Adjusting biaxial strain in the (001) plane to reach a target density for Sc2GaInO6 (Cm)

This search looks for the biaxial strain in the (001) plane at which the density of Sc2GaInO6 (Cm) equals 5.01 g/cm³ within 0.01 g/cm³. Each run is a SevenNet-0+D3(BJ) calculation in SevenNet 0.13.0. The available settings are -1.2, 0, +1.2 and +2.4 %. I cannot run the calculation at any other value.

The first run, at 0 %, gives 5.13 g/cm³. At this point the result was too high. It is known that stretching a crystal usually lowers its density, so the next run used +2.4 % and gave 5.01 g/cm³. The search is complete after two runs, as the result falls within the tolerance.